Adjusting strain along [001] under uniaxial stress to reach a set effective hole mass for SbO2 (C2/c)

Search over the strain along [001] under uniaxial stress for SbO2 (C2/c), target effective hole mass 1.311 mₑ, tolerance 0.008 mₑ. Method PBEsol, program VASP. The calculations can be done at -0.8, 0, +0.8 and +1.6 % and at no other settings.

First run at 0 %: 1.264 mₑ. With the value too low and only one run so far, the next run is at +1.6 %. It gives 1.381 mₑ. The last two runs, joined by a straight line, put the target near +0.64 %. At +0.8 %, the nearest setting, the result is 1.309 mₑ. That meets the target 1.311 mₑ within tolerance. Search stopped after three runs.